### A target minimum direct gap among crystals that contain magnesium

The aim is to find, among 12 crystals that contain magnesium, a crystal whose minimum direct gap comes to 4.115 eV within 0.200 eV. The minimum direct gap of one candidate at a time is calculated with HSE06@PBE in GPAW 26.7.0. Structural relaxation was done in a separate, earlier step with PBE, and the values here were computed on the resulting structures.

Each candidate's mean atomic mass was already known, and these values are collected below.

| candidate | mean atomic mass (u) |
|---|---|
| Rb3NaMg4F12 (Im-3m) | 30.2 |
| MgZrO3 (R3c) | 32.7 |
| MgZnRh4O8 (F-43m) | 45.0 |
| LiMgAs (half-Heusler) | 35.4 |
| Mg2SeS (P-4m2) | 39.9 |
| MgZn3O4 (Pmm2) | 35.6 |
| Mg2SiGeN4 (Pc) | 25.7 |
| Mg2CdO3 (Cm) | 34.8 |
| MgZnCl4 (I4_1/amd) | 38.6 |
| MgZnIn4O8 (F-43m) | 48.4 |
| MgZnO2 (P4/mmm) | 30.4 |
| MgZn2CdTe4 (Cm) | 97.2 |

Since earlier results for crystals that contain magnesium show that those with a higher mean atomic mass mostly have a smaller minimum direct gap, the mean atomic mass served as a guide in choosing the next candidate.

The search starts with MgZnCl4, whose minimum direct gap comes out at 2.840 eV. Since the value lies below the target, the search moves to a lower mean atomic mass and takes Mg2SiGeN4 (25.7 u), which yields 4.793 eV. A straight line through the last two results puts the target at a mean atomic mass of about 30.2 u. Of the candidates left, Rb3NaMg4F12 comes closest, with 30.2 u, and gives 8.858 eV. With Rb3NaMg4F12, the result moved the wrong way despite the rule of thumb, so other factors besides the mean atomic mass play a part. The search is continued. Being above the target, this calls for a higher mean atomic mass. The next candidate is therefore MgZn3O4, whose mean atomic mass of 35.6 u leads to 2.897 eV. Drawing a straight line through the two most recent results places the target near a mean atomic mass of 34.5 u. The nearest remaining candidate is Mg2CdO3 (34.8 u), which yields 2.751 eV. The result for Mg2CdO3 moved away from the target, against the rule of thumb, which shows that the mean atomic mass is not all that matters. The search continues from here. To bring the value up, the search turns to MgZnO2, which has a lower mean atomic mass of 30.4 u. Its result is 4.221 eV. With this the search ended, since this crystal meets the target of 4.115 eV, after six runs in total.